## Finding a chosen effective electron mass in one of the crystals of space group Pm

Candidates: 14 crystals of space group Pm. Wanted: an effective electron mass of 0.246 mₑ, tolerance 0.010 mₑ. The effective electron mass is computed candidate by candidate with PBE in GPAW. Earlier calculations give the band gap for every candidate. These values are listed here.

| candidate | band gap (eV) |
|---|---|
| Zn2Cd2SeS3 | 0.9 |
| SiGe4SnN8 | 1.7 |
| ZnAl6SnN8 | 2.2 |
| SiGeSnN4 | 1.5 |
| GaTlTeS | 0.3 |
| Cs3KAg2BiSb | 0.9 |
| MgZnCd6Hg2Te10 | 0.3 |
| Ge5SnN8 | 1.3 |
| Cs4SnPb3I12 | 2.2 |
| Zn4TeSeS2 | 0.9 |
| Li2Al2Se3S | 1.0 |
| Cd3Sn2PbS6 | 0.6 |
| Mg3Zn5Se7S | 1.6 |
| GeSn2N4 | 0.3 |

The search relies on earlier results for crystals of space group Pm. In these, the effective electron mass is mostly larger where the band gap is larger. Mg3Zn5Se7S is calculated first. It gives 0.136 mₑ. The value is too low, so the search moves to a larger band gap. ZnAl6SnN8 has 2.2 eV, and its result is 0.263 mₑ. The value is too high, so the search moves to a smaller band gap. SiGe4SnN8 has 1.7 eV, and its result is 0.252 mₑ. SiGe4SnN8 meets the target with 0.252 mₑ. The search took three runs.